Which of 12 crystals of space group P-43m has a density of 5.7 g/cm³, within 0.1 g/cm³? To answer this, we run PBE calculations in VASP, one candidate at a time. Each candidate comes with a known mean atomic mass, listed in the table below.

```
candidate  mean atomic mass (u)
Ga4SbN3                   55.33
SiF7                      20.13
ScSi3C4                   22.16
Ge7I                      79.41
Zn3CdTe4                 102.37
Al3BSb4                   72.35
Zn3CdSe4                  78.05
Si4N3                     22.05
Cd4Se3                    98.08
Zn3CdS4                   54.60
Ga4BiSb3                 106.64
FeBr4                     75.09
```

Earlier results show a trend for crystals of space group P-43m. When their mean atomic mass is higher, their density is mostly higher as well, so I let this guide the choice.

Our first calculation treats SiF7 and gives a density of 1.7 g/cm³.

To raise the result, we look for a crystal with a higher mean atomic mass. Ga4BiSb3, at 106.64 u, gives 5.7 g/cm³.

This matches 5.7 g/cm³ within the tolerance, so the search ends here after two runs.